Out of 11 crystals that contain manganese, the aim was to find one with a density of states near the Fermi level of 1.233 states/eV per atom, allowing 0.030 states/eV per atom. Candidates were calculated one after another with PW91 in VASP. The structures used here had first been relaxed with a different method, PBE.

Before any runs were made, the mean atomic mass of every candidate was available, and the table listed it.

| candidate | structure | mean atomic mass (u) |
|---|---|---|
| Sc2MnS4Cl2 | I4/mmm | 38.2 |
| MnRuO3 | R3c | 40.8 |
| MnNi2Pt | Pmm2 | 91.9 |
| MnCoNi3Pt3 | P4mm | 109.4 |
| MnFeNi6 | P4/mmm | 57.9 |
| TiMnCo2 | Heusler | 55.2 |
| MnNi3Pt3Ru | P4mm | 114.7 |
| MnFeNi3Pt3 | P4mm | 109.0 |
| Sc2MnSiN4 | P-6m2 | 28.6 |
| MnFePd6 | Fm-3m | 93.7 |
| Ba2MnCrO6 | P-3m1 | 47.8 |

The choice was guided by earlier results for crystals that contain manganese: among them, a higher mean atomic mass mostly came with a higher density of states near the Fermi level. The first candidate was Sc2MnS4Cl2, whose density of states near the Fermi level came out as 0.547 states/eV per atom. The value lay below the target, so the search moved to a higher mean atomic mass. For MnFeNi3Pt3, with 109.0 u, the calculation gave 0.790 states/eV per atom. The last value fell short of the target, so MnNi3Pt3Ru, with its higher mean atomic mass of 114.7 u, was calculated next, giving 1.407 states/eV per atom. From the last two results, a linear estimate gave a mean atomic mass of about 113.1 u. Of those not yet calculated, MnCoNi3Pt3 was nearest at 109.4 u. It gave 1.218 states/eV per atom. This crystal fell within the tolerance, so the search was complete after four runs.